Candidates: 14 crystals of space group Amm2. Wanted: a mean nearest-neighbour distance of 2.4776 Å, allowing 0.0400 Å. Each is calculated in turn with r2SCAN in VASP 6.6.1. Before starting, the mean atomic mass of each crystal is available, as follows.

```
candidate     mean atomic mass (u)
K6SbPTe8                     88.01
NiPd3Pt2Si3                  94.71
Nb2Mo2Si5Ge3                 61.34
Al2Ga2Sb3P                   73.71
La2Cd3Pt3                   150.04
Zr2TiNbN2                    58.54
RbScHf2O6                    58.34
Mg6GaCu                      34.89
CsRbSr2Cl6                   60.63
BaSrNi2O4                    50.79
Ti3Ta2VN6                    53.37
Sc6Al3InN10                  30.28
Al3InN4                      31.47
Mg2Cd2TeSeS2                 68.02
```

Guide for the search: among crystals of space group Amm2, the mean atomic mass and the mean nearest-neighbour distance have mostly risen together in earlier results, a higher mean atomic mass going with a larger mean nearest-neighbour distance.

The first crystal calculated is CsRbSr2Cl6, giving 2.9837 Å. The value is too high, so the next pick has a lower mean atomic mass. Al3InN4, with 31.47 u, gives 1.9173 Å. A straight line through the last two results puts the target at a mean atomic mass of about 46.79 u. Nearest of those left is BaSrNi2O4, at 50.79 u, and it gives 2.0668 Å. Going to a higher mean atomic mass because the value is too low: Zr2TiNbN2, mean atomic mass 58.54 u, result 2.1524 Å. Stopping the search here. Judging by the results and the rule behind the search, the wanted mean atomic mass should lie between 58.54 u and 60.63 u, and there is no untried candidate in that range. Closest so far is Zr2TiNbN2 at 2.1524 Å, against a target of 2.4776 Å.